The biaxial strain in the (100) plane at which GaAlP2 (P-4m2) reaches the wanted band gap

The question was which biaxial strain in the (100) plane brings the band gap of GaAlP2 (P-4m2) to 1.068 eV, give or take 0.020 eV. I answered it with PBEsol runs in VASP 6.6.1. Keep in mind that the settings are limited to -2.4, -1.6, -0.8 and 0 %.

First I tried 0 %. The result was 1.460 eV. My first run was at an end of the range. The value came out too high. That leaves settings on one side only, so I moved to −0.8 %. It gives 1.390 eV. The last step moved toward the target without reaching it. A run further along, at −1.6 %, gave 1.243 eV. A straight line through the two latest results hits the target near −2.55 %. The nearest setting is −2.4 %, and there the result was 1.061 eV. This lies within the tolerance of the target. The search took four runs.